This problem asks for the biaxial strain in the (001) plane that brings the volume per atom of Yb2SO (P4/mmm) to 17.23 Å³, within 0.06 Å³. Each run is a PBEsol calculation in VASP. The settings for which runs can be made are limited to -2, -1, 0, +1 and +2 %. Values between or beyond these cannot be calculated.

The search begins at 0 %, where the result is 17.52 Å³.

The result so far is too high, and since stretching a crystal usually gives it more volume, the setting −1 % is the appropriate next step. It gives 17.21 Å³.

The target is thus met within the tolerance, and the search concludes after two runs.

By interpolation between the runs, a value of exactly 17.23 Å³ corresponds to about −0.94 %.